A hunt through bismuth-doped crystals for a given substitution energy

This search runs through 10 bismuth-doped crystals, one PBEsol calculation in VASP at a time, until a substitution energy of 1.070 eV, within 0.100 eV, turns up. Each candidate's distance to the site's neighbours comes from earlier calculations and appears in the table below.

| candidate | crystal structure | defect | mean distance to neighbours (Å) |
|---|---|---|---|
| MgGa2GeN4 | Pmm2 | Bi-doped, +2% biaxial strain in the (001) plane, cell of 32 atoms | 2.2041 |
| Mg8SiGe3 | Pm-3m | Bi-doped, cell of 24 atoms | 2.9430 |
| MoSiSn | P3_212 | Bi-doped, cell of 27 atoms | 2.8747 |
| La4Sb3 | I-43d | Bi-doped, cell of 28 atoms | 3.3567 |
| NbP2O7 | Pa-3 | Bi-doped, cell of 40 atoms | 2.3256 |
| In4SeS3 | Pm | Bi-doped, cell of 32 atoms | 2.8788 |
| Si4SnC5 | P3m1 | Bi-doped, cell of 40 atoms | 2.2137 |
| Si2Ge3C | Cm | Bi-doped, cell of 36 atoms | 2.3002 |
| Cs3Sb2Cl9 | P321 | Bi-doped, cell of 28 atoms | 2.6958 |
| HfNbCN | R3m | Bi-doped, cell of 28 atoms | 2.3783 |

The search draws on a trend in earlier results for bismuth-doped crystals. Those with a larger distance to the site's neighbours mostly show a lower substitution energy.

We begin with Bi-doped HfNbCN, which gives 6.365 eV. Too high. We turn to Bi-doped Mg8SiGe3, whose distance to the site's neighbours is larger at 2.9430 Å, and obtain 0.532 eV. On a straight line, the target sits at a distance to the site's neighbours around 2.8909 Å. We pick Bi-doped In4SeS3, whose distance to the site's neighbours of 2.8788 Å comes closest, and obtain 2.378 eV. After three runs, the search ends without a match. The results so far and the rule that guides the search put the distance to the site's neighbours of the wanted crystal between 2.8788 Å and 2.9430 Å, yet none of the untried candidates falls in that range. The closest result belongs to Bi-doped Mg8SiGe3, at 0.532 eV.